## Finding the pressure at which MoS2 (R3m) reaches a given band gap

At what pressure does the band gap of MoS2 (R3m) reach 0.96 eV, to within 0.02 eV? We answer this with calculations using HSE06@PBE in GPAW 26.7.0. Before these calculations, the structures were relaxed with PBE+D3(BJ), a different method. The setting cannot be varied freely here, because results can be obtained at 0, 2, 4 and 6 GPa and at no other values.

We begin at 2 GPa and obtain 1.09 eV. The value is above the target. Since one run alone does not show the direction, we try 4 GPa next and obtain 0.97 eV. The result lies within the tolerance, and the search for 0.96 eV is complete after two runs.